This search goes through 13 crystals of space group P3m1 looking for a band gap of 1.37 eV, within 0.06 eV. We run rSCAN in GPAW 26.7.0 on one candidate at a time. Before these calculations, we relaxed all structures with PBEsol.

For guidance we have the mean atomic mass of all candidates, as follows:

```
candidate  mean atomic mass (u)
Si3Ge5                       56
VMoC2                        43
AlInSbAs                     85
Pb2SeS                      131
AlInSbP                      74
Ti3Ta2                      101
GaInSbAs                     95
GaAlAs2                      62
GaInSbP                      84
Al2AsP                       40
AlInSbN                      69
Si3SnC4                      31
ScAlN2                       25
```

We lean on earlier results for crystals of space group P3m1, in which a higher mean atomic mass mostly goes together with a smaller band gap. Starting with Si3Ge5, we get a band gap of 0.68 eV. The value is too low, so we went for Si3SnC4, which has a lower mean atomic mass of 31 u. It gives 1.40 eV. So this is the crystal we were looking for, and the search ends after two runs.